We searched for the strain along [0001] under uniaxial stress at which the mean nearest-neighbour distance of CuAuSn2 (P3m1) equals 2.6872 Å to within 0.0020 Å. All runs used r2SCAN as implemented in VASP. The accessible settings are restricted to -2, -1, 0, +1 and +2 %.

We started at 0 % and obtained 2.6635 Å.

So far the result is too low. It is known that stretching a crystal usually moves its atoms apart. The search therefore moves to +2 %. There the value is 2.6872 Å. This lies within the tolerance of the target value. No further runs are needed.